# Locating the biaxial strain in the (0001) plane that yields the required volume per atom in SrCu2As2 (P-3m1)

Runs with PBEsol in VASP are used to determine the biaxial strain in the (0001) plane at which SrCu2As2 (P-3m1) has a volume per atom of 20.348 Å³, within 0.030 Å³. The settings open to calculation are limited to -2.4, -1.2, 0, +1.2 and +2.4 %.

At 0 %, the first calculation gives 20.084 Å³. At this stage the result is too low. It is known that stretching a crystal usually gives it more volume, so the search moved to +1.2 %, which gave 20.260 Å³. The last step went the right way but not far enough, so the next run is at +2.4 %. It gives 20.341 Å³. The target is met at +2.4 %, where the value is 20.341 Å³. The search took three runs.